Films with (001) faces that contain oxygen with a given electron affinity

Which of 11 films with (001) faces that contain oxygen has an electron affinity of 4.90 eV, within 0.20 eV? The electron affinity is calculated for one candidate at a time with PBEsol in SIESTA 5.4.2.

The table lists the band gap of each candidate as obtained in earlier calculations.

```
candidate        crystal structure                    film  band gap (eV)
YTaO4(001)                    P2_1                  10.6 Å          3.074
TiO2(001)                     C2/m                  18.8 Å          2.527
BaLaScHfO6(001)                  –  9 Å, Sc at the surface          3.638
SnO2(001)                   rutile                   6.4 Å          0.554
Ba2TiO4(001)                I4/mmm                   6.7 Å          1.798
SiO2(001)                 P4_32_12                   4.6 Å          1.606
NaTaO3(001)                   Pnma                  10.9 Å          2.846
SrMgO2(001)                   Pnma                   5.4 Å          2.832
NaClO4(001)                   Cmcm                  14.2 Å          5.593
BaLaYHfO6(001)                   –   9 Å, Y at the surface          3.594
NaIO4(001)                  I4_1/a                   5.9 Å          1.860
```

Candidates are selected according to a trend among films with (001) faces that contain oxygen: earlier results show that a larger band gap mostly goes with a smaller electron affinity.

1. Starting with BaLaYHfO6(001), the result is 1.00 eV.
2. Since the value is too low, SnO2(001) follows, with its smaller band gap of 0.554 eV. The result is 6.29 eV.
3. A straight line through the last two results puts the target at a band gap of about 1.353 eV. Of those left, SiO2(001) comes nearest (1.606 eV) and gives 5.02 eV.

The search ends here, as this crystal fulfils the requirement.